At which pressure does the lattice parameter c of WGeO5 (I4mm) reach 8.521 Å, within 0.020 Å? Calculations with MACE-MPA-0 in MACE answer this. The available settings are 0, 2, 4 and 8 GPa. Runs at other settings are not possible.

Starting at 0 GPa, the result is 8.902 Å. The value is too high, and pressure usually shortens the lattice parameters. The next setting is therefore 2 GPa, with a result of 8.807 Å. The linear estimate from the last two runs is about 8.0 GPa. The next run uses the nearest available setting, 8 GPa, and gives 8.520 Å. The tolerance is met, which completes the search after three runs.